Which of the crystals that contain aluminium meets a target Debye temperature

Among 8 crystals that contain aluminium, which one reaches a Debye temperature of 505.4 K, within 9.0 K? Calculations with PBEsol in the unnamed code go through them one at a time.

Here is the volume per atom for each candidate, taken from earlier calculations.

| candidate | structure | volume per atom (Å³) |
|---|---|---|
| NbAlC2 | P3m1 | 12.2 |
| Al4SbAs2P | P3m1 | 23.7 |
| Ti5Al4Cu | P4/mmm | 15.4 |
| Al2Ga2Sb2PN | P2 | 21.0 |
| ZrAlCuAg | P4mm | 16.1 |
| Al6Cu3PtRu2 | P4/mmm | 13.3 |
| Al2InN3 | Cmc2_1 | 12.0 |
| TaNbAl10Pt4 | Cmmm | 15.1 |

Previous results for crystals that contain aluminium point to a simple pattern. Where the volume per atom is larger, the Debye temperature is mostly lower, and the search follows that.

1. First up is ZrAlCuAg, which gives 315.5 K.
2. Too low, so the next pick has a smaller volume per atom. That is Al2InN3, at 12.0 Å³, and it comes out at 614.6 K.
3. The last two results, taken on a straight line, suggest a volume per atom of roughly 13.5 Å³. Nearest to that among the rest is Al6Cu3PtRu2 (13.3 Å³), giving 425.1 K.
4. By a straight line through the two latest points, the target corresponds to a volume per atom of about 12.7 Å³. We pick NbAlC2, at 12.2 Å³, and get 551.6 K.

Result: no crystal found. The expected volume per atom is somewhere between 12.2 Å³ and 13.3 Å³, going by the data so far and the rule used to pick candidates. No untried candidate lies in that interval. For reference, the closest value came from NbAlC2: 551.6 K.